Finding the pressure at which Fe2NiPd (P3m1) reaches a chosen lattice parameter c

This part asks at which pressure the lattice parameter c of Fe2NiPd (P3m1) comes to 8.25 Å, with a tolerance of 0.01 Å. To answer this, calculations were run with EAM in LAMMPS 22 Jul 2025. Only a fixed set of settings is available for the runs, namely 0, 5, 10 and 15 GPa.

Starting at 0 GPa, the calculated value is 8.46 Å.
The current result is too high. From physics it is known that pressure usually shortens the lattice parameters. Following this, the next run used 10 GPa and gave 8.25 Å.
The result is within the tolerance, so the search is complete after two runs.